Here we search for one setting. What biaxial strain in its plane brings the electron affinity of PbSeO3 (single layer) to 1.575 eV? We accept any result within 0.007 eV. The runs use GPAW 26.7.0 with PBE0@PBE. All structures had already been relaxed with PBEsol. The calculations here used those structures. The available settings are -0.75, 0, +0.75 and +1.5 %. No values in between can be computed here.

The first run is at 0 %. It gives 1.523 eV. We are too low, and one point says nothing about the slope. Next we run at -0.75 %, and get 1.486 eV.

A linear estimate from the last two runs puts the target near +1.05 %. We take the closest setting we have, +0.75 %. The result is 1.571 eV. This is within the tolerance, and the search ends. In total we made three runs.